Among 11 crystals that contain aluminium, the one with a band gap of 2.40 eV, within 0.20 eV, was sought. The band gap was calculated for one candidate at a time at the mBJ level with VASP. The crystal structures had been relaxed beforehand with PBEsol.

The candidates are listed below together with their known mean atomic mass.

| candidate | mean atomic mass (u) |
|---|---|
| AlIn2As3 (Cm) | 80.23 |
| InAlN2 (I-42d) | 42.45 |
| Al2O3 (R-3c) | 20.39 |
| SrAlInO4 (R3m) | 41.92 |
| Al10GaInN12 (C2/m) | 25.94 |
| Al3As2P (Imm2) | 43.63 |
| AlN (rock salt) | 20.49 |
| Al2AsP (P-4m2) | 39.96 |
| AlInP2 (P-4m2) | 50.94 |
| Sc5AlN6 (P2/m) | 27.98 |
| NaAlH4 (P4_2/nmc) | 9.00 |

For crystals that contain aluminium, earlier results indicate that the band gap is mostly smaller when the mean atomic mass is higher. This relation was applied in selecting the candidates. A value of 6.42 eV was obtained for the first candidate, NaAlH4. As the value was too high, Al3As2P was taken next because of its higher mean atomic mass of 43.63 u. A value of 2.18 eV was obtained. A straight line through the last two results put the target at a mean atomic mass of about 41.83 u. Of the candidates left, SrAlInO4 came nearest, at 41.92 u, and gave 3.78 eV. This result is too high, so a crystal with a higher mean atomic mass was chosen next: InAlN2, whose mean atomic mass is 42.45 u. It gave 2.42 eV. With this value, the crystal sought was found, and no further candidates were examined.